This memo tracks a search on Ti4CN3 (Cmmm). The biaxial strain in the (001) plane is varied until the volume per atom is 9.465 Å³ within 0.020 Å³. All runs use GFN1-xTB in tblite 0.8.0. The calculations cover -2, -1, 0, +1 and +2 %. No other settings are available.

We begin at -1 % and get 9.257 Å³. The last result was too low. The next step follows because stretching a crystal usually gives it more volume. It is 0 %, which gives 9.363 Å³. A straight line through the last two runs reaches the target at about +1.0 %. The nearest available setting is +1 %. It gives 9.473 Å³. The result is close enough to 9.465 Å³. The search ends here, after three runs.